I ask at which pressure the volume per atom of ReMoS4 (P-6m2) reaches 16.70 Å³, within 0.05 Å³, and answer it with rev-vdW-DF2 calculations in VASP 6.6.1. The available settings are limited to 0, 1, 2 and 3 GPa. No other settings can be run.

I start at 0 GPa and obtain 17.67 Å³. So far the result is too high. It is known that pressure lowers the volume per atom. This points me to 2 GPa, and that run gives 16.96 Å³. Drawing a straight line through the two latest results, I expect the target at roughly 2.7 GPa. The nearest setting I can use is 3 GPa. It gives 16.71 Å³. This result lies close enough to 16.70 Å³, and the search ends after three runs.